The goal is to find, among 11 crystals of three elements, one with an effective electron mass of 0.641 mₑ to within 0.020 mₑ. We compute the effective electron mass candidate by candidate, using RPBE+D3 in GPAW. Before any of these calculations, the crystal structures had been relaxed with PBEsol, which is another method. The table below lists the minimum direct gap of each candidate, known from earlier calculations.

| candidate | structure | minimum direct gap (eV) |
|---|---|---|
| CsSrF3 | cubic perovskite | 6.79 |
| AlIn2N3 | Imm2 | 0.62 |
| AlGa2Sb3 | I-4m2 | 0.54 |
| SiGeO4 | P2_1 | 4.31 |
| IClO | R-3 | 1.48 |
| CsCaF3 | cubic perovskite | 7.62 |
| SICl | R-3 | 1.51 |
| Al4SbAs3 | Cm | 1.02 |
| SrPbF4 | R-3m | 5.09 |
| AlGa2As3 | I-4m2 | 1.04 |
| CsCdF3 | cubic perovskite | 4.75 |

We can lean on earlier results here. For crystals of three elements, a larger minimum direct gap mostly comes with a larger effective electron mass. The search opens with AlGa2Sb3, with an effective electron mass of 0.040 mₑ. This undershoots. The search turns to SiGeO4, whose minimum direct gap is larger at 4.31 eV. The result is 0.635 mₑ. So the search is over, since this crystal is the one being looked for.